Screening crystals that contain niobium for a target shear modulus

We sought, among 11 crystals that contain niobium, a crystal with a shear modulus of 60.89 GPa to within 5.00 GPa. Candidates were calculated one after another with PET-OMat-S using UPET 0.3.1.

Values of the formation energy from earlier calculations are collected for all candidates in the following table.

```
candidate,structure,formation energy (eV/atom)
Nb6C5N,C2/m,-0.61
Nb3Al4C6,R-3m,-0.27
Nb4CN3,P3m1,-0.81
Nb2Ge,CdI2 type,0.00
Nb3Cr3Ga2,Pmm2,0.01
NbVAs4,Cm,-0.41
TaNbMo2,Heusler,-0.14
Nb4V2C3,P-3m1,-0.46
NbW3Si8,Immm,-0.36
TaNb2V3N6,Pm,-1.15
NbMnBi2,P-3m1,0.35
```

The choice of candidates was guided by earlier results for crystals that contain niobium, in which a higher formation energy mostly goes with a lower shear modulus. We began with Nb2Ge, for which the shear modulus is 29.76 GPa. With the value below the target, the search moved to Nb3Al4C6, a crystal with a lower formation energy (-0.27 eV/atom), which gives 127.50 GPa. Fitting a straight line to the last two points, the target corresponds to a formation energy near -0.09 eV/atom. TaNbMo2, at -0.14 eV/atom, is the nearest candidate left and yields 57.27 GPa. As this value matches the target within the tolerance, the search ends with this crystal, after three runs in total.